Finding a wanted formation energy among crystals of space group P4/nmm that contain palladium

Which of 10 crystals of space group P4/nmm that contain palladium has a formation energy of -0.30 eV/atom, within 0.01 eV/atom? To answer this, the formation energy is computed with r2SCAN, using the unnamed code, for one candidate at a time.

The table below lists the volume per atom of each candidate, taken from earlier calculations.

| candidate | volume per atom (Å³) |
|---|---|
| NiPdGe | 13.49 |
| NbPd | 16.54 |
| Ti2Pd | 16.25 |
| Nb2Pd | 17.01 |
| Ni2AuPdSn2 | 16.63 |
| Ag2AuPdSn2 | 19.44 |
| Cu2AuPdSn2 | 17.31 |
| V2Pd | 13.80 |
| TaPd | 16.39 |
| CaPdBN | 13.46 |

Among crystals of space group P4/nmm that contain palladium, a larger volume per atom has mostly gone with a higher formation energy in earlier results, and the search makes use of this.

The calculation for TaPd, the first candidate, gives -0.38 eV/atom. The value falls short of the target. The next choice is Nb2Pd, which has a larger volume per atom of 17.01 Å³, and the calculation gives -0.24 eV/atom. A straight line fitted to the previous two results reaches the target at a volume per atom of about 16.74 Å³. Of those not yet calculated, Ni2AuPdSn2 (16.63 Å³) comes nearest and yields -0.15 eV/atom. With Ni2AuPdSn2, the result moves away from the target rather than toward it. The volume per atom is evidently not all that counts, and further candidates are needed. Since the result is above the target, a crystal with a smaller volume per atom is chosen next. This is NbPd, whose volume per atom is 16.54 Å³, and its result is -0.30 eV/atom. The target is reached with NbPd, at -0.30 eV/atom. In total, four runs were needed.